We want to find the biaxial strain in the (001) plane at which the volume per atom of Sr2MgWO6 (I4/m) reaches 12.58 Å³, within 0.03 Å³. To answer this, we run PBE calculations in VASP. Only the following settings can be computed: -3.6, -2.4, -1.2 and 0 %.

A first run at 0 % gives a value of 12.75 Å³.
The result is too high. Physics helps with the next choice here: stretching a crystal usually gives it more volume. Following this, we move to -1.2 %, which gives 12.56 Å³.
With this, the target of 12.58 Å³ is met within the tolerance, and we stop.